Sought here is the biaxial strain in the (001) plane that gives Ti3NiSi4 (Pmc2_1) an in-plane stress of −1.9 GPa within 0.2 GPa. The values come from PBE in VASP 6.6.1. At settings other than -1, -0.5, +0.5 and +1 %, no runs can be done.

The search begins at +0.5 %, with a result of 1.0 GPa. The value so far is too high. Since more stretching needs more tensile stress, the next run moves to −0.5 %, which gives −1.0 GPa. By a linear estimate, the target lies at about −0.95 %. Running at the nearest setting, −1 %, yields −1.9 GPa. This falls within the tolerance, so the search for −1.9 GPa ends with three runs.